The aim is to find, by calculation with MACE-MPA-0 in MACE 0.3.16, the strain along [001] under uniaxial stress for which the mean nearest-neighbour distance of Si5GeN8 (Pm) equals 1.7541 Å within 0.0006 Å. Calculations are available at -1.2, 0, +1.2 and +2.4 % and at no other settings.

At -1.2 %, the starting point, the result is 1.7430 Å.
The value so far is too low. Since stretching a crystal usually moves its atoms apart, the next setting is +1.2 %, which gives 1.7511 Å.
A straight line through the last two runs reaches the target at about +2.1 %. The nearest available setting is +2.4 %, which gives 1.7541 Å.
The target of 1.7541 Å is thereby met within the tolerance, after three runs in all.